The goal is a minimum direct gap of 5.93 eV, within 0.20 eV. The candidates are 11 crystals that contain magnesium. We calculate them one after the other with PBE0, using VASP 6.6.1. We did not relax the structures with the same method. The relaxation was done before, with PBEsol. Below is the mean atomic mass of each candidate. These values are already known.

```
candidate    structure  mean atomic mass (u)
MgAl2Se2S2      I4_1md                 42.90
Mg3ZnSi4As8         P1                 53.13
Mg4AsCl5         P-62m                 34.94
MgCd2TeS2         P3m1                 73.47
MgH2            rutile                  8.77
Mg3ZnO4           Cmmm                 25.29
Mg4HfSiO8        F-43m                 30.84
MgHg3Se2S2         R3m                106.02
MgHg4Se5         I-4m2                122.15
Mg3As2           P-3m1                 44.55
MgHgS2           P-4m2                 72.25
```

Earlier results for crystals that contain magnesium show a pattern. Those with a higher mean atomic mass mostly have a smaller minimum direct gap. This guides our choice. We start with MgCd2TeS2. Its minimum direct gap comes out as 1.71 eV. This falls short. We try MgH2, with a lower mean atomic mass of 8.77 u. It gives 6.53 eV. The linear estimate for the mean atomic mass is about 16.82 u. No crystal left matches it exactly. Mg3ZnO4 comes closest with 25.29 u and gives 6.01 eV. This value is close enough to 5.93 eV. We have found our crystal.